Finding the strain along [010] under uniaxial stress that gives HfO2 (Pca2_1) a desired minimum direct gap

Calculations with SCAN in VASP are used to determine the strain along [010] under uniaxial stress at which HfO2 (Pca2_1) reaches a minimum direct gap of 5.034 eV, allowing a deviation of 0.005 eV. The calculations start from crystal structures that had already been relaxed with PBEsol. Calculations are available only at -1.6, -0.8, 0, +0.8 and +1.6 %, so the answer can be given only in terms of these settings.

The first setting tried is +1.6 %, which gives 5.135 eV.

The opening run used a setting at the limit of the range, and its value turned out to be too high. This left only one side of the range open, so the search moved on to 0 %, where the value was 5.096 eV.

The last two runs, joined by a straight line, suggest that the target lies at about -2.54 %. The next run therefore uses -1.6 %, the nearest setting available, and gives 5.035 eV.

Since this agrees with the target of 5.034 eV within the tolerance, no further runs are needed.